For Ba3ZrTi2O9 (P4/mmm), the biaxial strain in the (001) plane is sought that gives a mean nearest-neighbour distance of 2.1497 Å, with a tolerance of 0.0020 Å. All runs use PET-OMAD-S in UPET 0.3.1. Calculations can be carried out at the following settings only: -3.6, -2.4, -1.2 and 0 %.

At 0 % the first result is 2.1579 Å.

At this stage the result is too high, and stretching a crystal usually moves its atoms apart. Setting −2.4 % is therefore run next. It gives 2.1426 Å.

Drawing a straight line through the two latest results puts the target near −1.3 %, so the next run is at −1.2 %. It gives 2.1503 Å.

The result agrees with the target of 2.1497 Å to within the tolerance, so the search is complete after three runs.